Here we search for the biaxial strain in the (001) plane that gives MgPbBi2 (P4/mmm) an in-plane stress of -0.960 GPa, within 0.100 GPa. Each run is a calculation with PBEsol in GPAW. One practical point before we go on: calculations can be done only at -2.4, -1.2, +1.2 and +2.4 %.

At +2.4 %, the first calculation gives 0.947 GPa. The value so far is too high. Since more stretching needs more tensile stress, the next run uses -1.2 %, and it gives -0.752 GPa. The value moved towards the target but did not reach it, so we continue to -2.4 % and get -1.286 GPa. Between -2.4 % and -1.2 % there are no other settings to try, and the target of -0.960 GPa falls between their results. Neither result is within the tolerance, though. The best we have is -1.2 %, at -0.752 GPa. A straight-line estimate puts the target at about -1.7 %.